## Finding the strain along [010] under uniaxial stress that gives Si3SnO8 (C2/m) the wanted volume per atom

Using rigid-ion Morse in LAMMPS, we look for the strain along [010] under uniaxial stress at which the volume per atom of Si3SnO8 (C2/m) equals 9.184 Å³ to within 0.007 Å³. Keep in mind that calculations are available only at -2, -1, 0, +1 and +2 %, so the answer has to be one of these settings.

A first run at 0 % gives 9.170 Å³.

So far the result is too low. Recall that stretching a crystal usually gives it more volume. Following that, we try +1 % next and obtain 9.203 Å³.

No setting meets the tolerance. The target of 9.184 Å³ lies between the results for 0 % and +1 %, which are neighbouring settings, but neither result is close enough. The closer of the two is 0 %, with 9.170 Å³. A straight line between the two results reaches 9.184 Å³ at about +0.4 %.